For PdPt3Si4 (Pm), the biaxial strain in the (010) plane was sought at which the volume per atom equals 15.59 Å³, within 0.01 Å³. The answer was obtained from PBE calculations in SIESTA. No runs can be made at settings other than 0, +0.75, +1.5 and +2.25 %.

A value of 15.42 Å³ was obtained from the first run, at 0 %. The run so far gave a value that is too low, and stretching a crystal usually gives it more volume. This points towards +0.75 %, which was run next and gave 15.50 Å³. A straight line through the last two results gives about +1.59 % for the target. The nearest available setting is +1.5 %, which gave 15.59 Å³. This lies within the tolerance, and the search was stopped after three runs.